## A mean nearest-neighbour distance to order: choosing from crystals that contain niobium

Using PBE+D3(BJ) in GPAW, I searched 12 crystals that contain niobium for a mean nearest-neighbour distance of 2.5392 Å, within 0.0100 Å, one calculation at a time.

I started from the known mean atomic mass of each candidate:

| candidate | structure | mean atomic mass (u) |
|---|---|---|
| Nb2W2Se5S3 | Pm | 87 |
| NbVW2S8 | P3m1 | 64 |
| Nb2Re2Se5S3 | P3m1 | 87 |
| NbWN2Cl2 | Cm | 63 |
| TiNbS4 | P-6m2 | 45 |
| Nb2Mo2Te3Se2S3 | Pm | 85 |
| NbTeSe | P3m1 | 100 |
| NbSe2 | P-6m2 | 84 |
| TaNb3Te8 | P3m1 | 123 |
| NbW3Te4S4 | P3m1 | 107 |
| NbBiSe2S2 | Pm | 87 |
| NbWMo2Se8 | P-6m2 | 92 |

Earlier results for crystals that contain niobium show that those with a higher mean atomic mass mostly have a larger mean nearest-neighbour distance, and I used this to guide my choice.

1. The first candidate is NbBiSe2S2, and its mean nearest-neighbour distance comes out as 2.5239 Å.
2. Falling short of the target, I turned to a crystal with a higher mean atomic mass, NbWMo2Se8 at 92 u. It gives 2.5440 Å.

This crystal fits the target of 2.5392 Å, and I stopped there after two runs.